At which share of F replaced by Cl does the Young's modulus of NaF (rock salt) come to 54 GPa, within 2 GPa? I settle this with PBE calculations in GPAW. I can run the calculations only at the following settings: 0, 25, 50, 75 and 100 %.

The first run, at 0 %, gives 73 GPa. Because the starting setting was already at the edge of the range and its result was too high, the search can only move in one direction. I take 50 % and obtain 46 GPa. Drawing a straight line through the last two runs puts the target at roughly 35 %. I take 25 %, the nearest available, and get 55 GPa. With 55 GPa at 25 %, the target of 54 GPa is met. I needed three runs.